This search uses G0W0@r2SCAN in VASP to find out at which biaxial strain in its plane the minimum direct gap of Sn2TeSe (single layer) comes to 1.883 eV, within 0.030 eV. Structure relaxation was done separately, with HSE06, ahead of the calculations reported here. Runs can be done only at -1, 0, +1 and +2 %, and at no other settings.

We start at +1 %, which gives 1.802 eV. Since the result is below the target and one run cannot show the way, the next run is at 0 %. It comes out at 1.678 eV. A linear estimate from the last two runs points to about +1.7 %. The closest setting we can use is +2 %, and it gives 1.927 eV. No setting hits the target. +1 % and +2 % are neighbouring settings whose results bracket 1.883 eV, but neither is within tolerance. The closer one is +2 %, at 1.927 eV, and a straight line between the two results crosses 1.883 eV at about +1.6 %.